# Search over the biaxial strain in the (110) plane for a target band gap of TiO2 (rutile)

I wanted to know at which biaxial strain in the (110) plane the band gap of TiO2 (rutile) would come to 1.840 eV, within 0.007 eV. This was worked out with PBE calculations in Quantum ESPRESSO. For this question, the available settings were -1.2, 0, +1.2 and +2.4 %, and each run used one of these values.

The first setting tried was 0 %, and the result was 1.854 eV. The value was above the target. Since one run could not show the direction, a second run was made at -1.2 %, which gave 1.881 eV. Since the last step went in the wrong direction, the next run was made on the other side, at +1.2 %, and gave 1.821 eV. No setting met the tolerance. Neighbouring settings 0 % and +1.2 % gave results on either side of 1.840 eV, yet both were too far from it. Of the two, 0 % came closest with 1.854 eV. Interpolating linearly between them gave an estimate of about +0.5 %.

Every calculation mentioned so far is shown in the table below, listed in the order in which it was run.

<table>
<tr><th>strain (%)</th><th>band gap (eV)</th></tr>
<tr><td>0</td><td>1.854</td></tr>
<tr><td>-1.2</td><td>1.881</td></tr>
<tr><td>1.2</td><td>1.821</td></tr>
</table>